# Which pressure brings the lattice parameter c of SiGeSn2 (R3m) to a set value

The question is which pressure gives SiGeSn2 (R3m) a lattice parameter c of 21.1875 Å, to within 0.0100 Å, and it is answered by PBEsol calculations in CP2K. Here the available settings are 0, 0.5, 1 and 1.5 GPa, and results exist for no others.

The search opens with a run at 0 GPa, which gives 21.2527 Å. As the value we have is too high, we use the fact that pressure usually shortens the lattice parameters to decide where to go next. This points to 0.5 GPa, for which the calculation gives 21.1851 Å. With this result inside the tolerance, the search is finished.